Using rigid-ion Morse in LAMMPS 22 Jul 2025, we search for the biaxial strain in the (001) plane at which the volume per atom of MgZnO2 (Cm) lies within 0.01 Å³ of 11.57 Å³. In this exercise the calculations can be carried out only at the settings -3, -2, -1 and 0 %, so the answer must be chosen from among these values.

Our first run is made at 0 %, and it gives 11.85 Å³. So far the value is too high. Since stretching a crystal usually gives it more volume, the next setting should lie on the side that corrects this, and we therefore try −1 %, which gives 11.77 Å³. If the last two results are joined by a straight line, the target falls at about −3.5 %. We calculate at −3 %, the available setting nearest to it, and get 11.57 Å³. That is close enough to 11.57 Å³ to meet the tolerance, and the search is therefore finished.